This search covers 12 crystals of three elements. The target is a Debye temperature of 475 K, within 20 K. PET-MAD-S 1.6 calculations in UPET are run for one candidate at a time.

The candidates and their volumes per atom, known from earlier calculations, are shown in the table below.

| candidate | structure | volume per atom (Å³) |
|---|---|---|
| Mg4SnN4 | P-43m | 12.995 |
| Hg2SeS | P-4m2 | 27.929 |
| ZrNF | half-Heusler | 11.534 |
| Mg6SbAs3 | Cm | 22.597 |
| Cs2HF | R-3m | 29.276 |
| TiSO4 | Cmmm | 10.018 |
| CaLa3Sn2 | P-3m1 | 31.486 |
| Al2HgTe4 | I-4 | 32.906 |
| HfTiN2 | C2/m | 10.681 |
| Mg4Te3S | P-4m2 | 30.586 |
| TeSO6 | R-3 | 9.474 |
| CsPbI3 | Pnma | 46.103 |

Within crystals of three elements, the volumes per atom and Debye temperatures from earlier results mostly move in opposite directions. A larger volume per atom thus points to a lower Debye temperature. This guides which candidate is tried next.

The search begins with Cs2HF, which gives a Debye temperature of 158 K. The value is below the target. The next candidate needs a smaller volume per atom. ZrNF has 11.534 Å³ and gives 471 K. The tolerance is met by this crystal. The search took two runs in total.